Exercise: a search through crystals of space group Cm for a chosen minimum direct gap

Using r2SCAN in the unnamed code, we look for a crystal with a minimum direct gap of 4.8 eV, within 0.1 eV, among 8 crystals of space group Cm. The candidates are calculated one by one.

The following table shows the formation energy for all candidates, known from earlier calculations.

| candidate | formation energy (eV/atom) |
|---|---|
| AlGa3AsPN2 | −0.474 |
| Sc2SiSnO7 | −3.016 |
| Al2Ga2AsP3 | −0.611 |
| AlB5As2P4 | −0.238 |
| SiGe11 | 0.007 |
| Al2AsP | −0.687 |
| AlGaIn2O6 | −2.147 |
| NbAl2SbO8 | −2.635 |

We pick candidates with one trend in mind. In earlier results for crystals of space group Cm, a higher formation energy mostly came with a smaller minimum direct gap. We start with AlGa3AsPN2. Its minimum direct gap is 0.4 eV. That is too low, so the next candidate should have a lower formation energy: Sc2SiSnO7, with −3.016 eV/atom. It gives 4.8 eV. That meets the target of 4.8 eV within the tolerance, so this is the crystal we wanted.